# Setting the in-plane stress of Si2GeSnC2 (Cm) through the biaxial strain in the (100) plane

Take Si2GeSnC2 (Cm). We change its biaxial strain in the (100) plane until the in-plane stress is -3.771 GPa, within 0.400 GPa. The calculations are PET-OMat-S, done in UPET. There are runs at -1.5, -0.75, +0.75 and +1.5 %. Those are the only settings we can use.

First try: +1.5 %. That gives 3.755 GPa.

The value came out too high. What we know is that more stretching needs more tensile stress. So -0.75 % is the sensible next step. It gives -1.966 GPa.

A linear estimate from the last two points puts the target near -1.46 %. We run at -1.5 %, the closest available setting. That gives -3.981 GPa.

This is close enough to -3.771 GPa. We are done, after three runs.